Among 10 crystals of space group Pc that contain nitrogen, the aim is to find one whose mean nearest-neighbour distance is 1.8693 Å, within 0.0080 Å. Each candidate is calculated in turn with SevenNet-0 using SevenNet 0.13.0. Already available for all candidates is the mean atomic mass, listed here:

```
candidate  mean atomic mass (u)
Mg2SiSnN4                  31.4
ZnCd2WN4                   66.3
Zn2SiGeN4                  35.9
Cd2SiGeN4                  47.7
TaNbN2                     75.5
Cd2SiSnN4                  53.5
HfCd2SiN4                  60.9
Mg2SiGeN4                  25.7
Os2P2NCl                   82.0
Mg2GeSnN4                  37.0
```

In earlier results for crystals of space group Pc that contain nitrogen, mean atomic mass and mean nearest-neighbour distance have mostly risen together, a higher mean atomic mass going with a larger mean nearest-neighbour distance. This helps decide which candidate to try.

The calculation for Mg2SiSnN4, the first candidate, gives 1.8844 Å. To bring the value down, a crystal with a lower mean atomic mass is chosen: Mg2SiGeN4, at 25.7 u. It gives 1.8699 Å. That matches the target of 1.8693 Å, and the search stops with this crystal.